To find out which share of Cl replaced by F gives KCl (rock salt) a bulk modulus of 34 GPa, within 1 GPa, we carry out a series of PBEsol calculations in Quantum ESPRESSO 7.5. Calculations are available only at the following settings: 0, 25, 50, 75 and 100 %.

We begin at 0 % and obtain 19 GPa. The opening run was placed at the edge of the range of settings. Its result fell short of the target, which leaves only the settings on one side to explore. Moving to 25 % gives 21 GPa. Since the last step helped but fell short, we take a further step to 50 %, which gives 23 GPa. That moved in the right direction without reaching the target. A run further on, at 75 %, gives 27 GPa. We are closer but not there yet, so the next run goes further, to 100 %. It yields 34 GPa. This is within the tolerance, so the search ends here after five runs.